We look for the strain along [0001] under uniaxial stress that gives Li9Ge4 (P6_3/mmc) a transverse strain of -0.045 %, to within 0.008 %. Each run is a PET-MAD-S 1.6 calculation in UPET 0.3.1. Each run must use one of the listed settings. These are -2.4, -1.2, +1.2 and +2.4 %.

At -2.4 %, the first run gives -0.088 %. Because the first run sat at the end of the range and came out too low, only one side can be searched. +1.2 % is tried next. It yields 0.036 %. The linear estimate from the last two runs is -1.2 %. Nearest to that is -1.2 %, which gives -0.043 %. It meets the tolerance. In total the search took three runs.